The question is which of 12 crystals that contain hafnium has an effective electron mass of 0.28 mₑ, to within 0.03 mₑ. To answer it, we calculate the effective electron mass candidate by candidate, using vdW-DF-cx in SIESTA. Keep in mind that the structures were first relaxed with PBEsol, and only then were the values calculated with another method. Earlier calculations give us the band gap of every candidate, listed here:

```json
[
  {"candidate": "BaHf2PbO6", "structure": "Pmm2", "band gap (eV)": 3.49},
  {"candidate": "Hf3N2O3", "structure": "Cmcm", "band gap (eV)": 3.25},
  {"candidate": "KLaHf2O6", "structure": "Pmm2", "band gap (eV)": 3.52},
  {"candidate": "HfSnO4", "structure": "P-4m2", "band gap (eV)": 1.82},
  {"candidate": "KLaHf2O6", "structure": "Amm2", "band gap (eV)": 3.49},
  {"candidate": "HfSi2Ge2Sn3O16", "structure": "Pmm2", "band gap (eV)": 1.55},
  {"candidate": "HfAl2SnO6", "structure": "R3", "band gap (eV)": 2.75},
  {"candidate": "ZrHfO4", "structure": "Pmmn", "band gap (eV)": 4.15},
  {"candidate": "HfSi2SnO8", "structure": "Pm", "band gap (eV)": 2.19},
  {"candidate": "Hf3Si3N8", "structure": "R3", "band gap (eV)": 2.72},
  {"candidate": "Hf3Si2Ge2SnO16", "structure": "Pmm2", "band gap (eV)": 1.64},
  {"candidate": "ZrHf3O8", "structure": "I-42m", "band gap (eV)": 4.39}
]
```

Here is a helpful pattern from earlier results: among crystals that contain hafnium, the band gap and the effective electron mass mostly rise together. So we let the band gap guide our choice.

1. Our first candidate, ZrHf3O8, gives 0.82 mₑ.
2. To bring the value down, we go to a crystal with a smaller band gap: Hf3Si3N8, at 2.72 eV. This gives 1.06 mₑ.
3. The value for Hf3Si3N8 went the wrong way, even though its band gap suggested otherwise. So the band gap is not all that counts, and we continue. We are above the target, which points to a smaller band gap. The next candidate is HfSi2Ge2Sn3O16, with a band gap of 1.55 eV, and it gives 0.26 mₑ.

We have found our crystal, so the search is finished.